# Screening crystals of three elements for a chosen value of the minimum direct gap

Here the search runs over 10 crystals of three elements, seeking a minimum direct gap of 1.415 eV within 0.080 eV. We compute one candidate at a time, with r2SCAN+rVV10 in the unnamed plane-wave code. The volume per atom of each candidate is known from earlier calculations and is listed below.

```
candidate  structure  volume per atom (Å³)
MoTeSe        P6_3mc                22.975
Sc4GaN5         Immm                10.955
Ca3CdO4       P4/mmm                13.424
MgSnS2        P4/nmm                25.966
Si6GeC7          R3m                10.520
MgZn4S5        I-4m2                19.945
HfSeS          P-3m1                23.765
CdZnS2           R3m                22.074
ScInTe3       Cmc2_1                33.011
Pb2TeSe         R-3m                31.448
```

The choice is guided by what earlier results show for crystals of three elements, namely that a larger volume per atom mostly comes with a smaller minimum direct gap. Our first choice is ScInTe3. Its minimum direct gap is 0.840 eV. The result lies below the target. We therefore move to MgSnS2, with a smaller volume per atom of 25.966 Å³, and obtain 1.196 eV. From a straight line through the last two results, the target should lie at a volume per atom of about 21.632 Å³. Among the remaining crystals, CdZnS2 is closest with 22.074 Å³. Its result is 1.756 eV. A straight line through the last two results puts the target at a volume per atom of about 24.444 Å³. Of the candidates left, HfSeS comes nearest (23.765 Å³), and it gives 1.287 eV. A linear estimate based on the last two results suggests a volume per atom of about 23.303 Å³. We therefore calculate MoTeSe, whose volume per atom of 22.975 Å³ is the nearest remaining, and find 1.308 eV. The search ends without a match. On the results so far and the rule guiding the search, the crystal sought should have a volume per atom between 22.074 Å³ and 22.975 Å³, yet none of the untried candidates falls in that range. The closest result was that of MoTeSe, at 1.308 eV.